Here we search 10 crystals of space group Cmcm for one whose Drude plasma energy comes to 6.635 eV within 0.090 eV. Calculations with PBE in VASP are run for one candidate at a time. Before starting, it helps to look at the volume per atom of the candidates, which earlier calculations have already provided.

```
candidate,volume per atom (Å³)
HfSi2,16.4
SrPd,27.8
FeB,8.0
CaSn,30.8
MoB,10.4
TiSi2,14.3
CaGe,25.1
CaSi,23.8
ZrSi2,16.8
SrPb,37.4
```

For crystals of space group Cmcm, earlier results show that the volume per atom and the Drude plasma energy mostly move in opposite directions, so that a larger volume per atom goes with a lower Drude plasma energy. We used this trend to pick the next candidate. We begin the search with SrPb and obtain a Drude plasma energy of 2.914 eV. We need to bring the value up, so the next crystal should have a smaller volume per atom. We pick MoB (10.4 Å³) and get 6.671 eV. This crystal fulfils the target of 6.635 eV. It is the one we were looking for, found after two runs.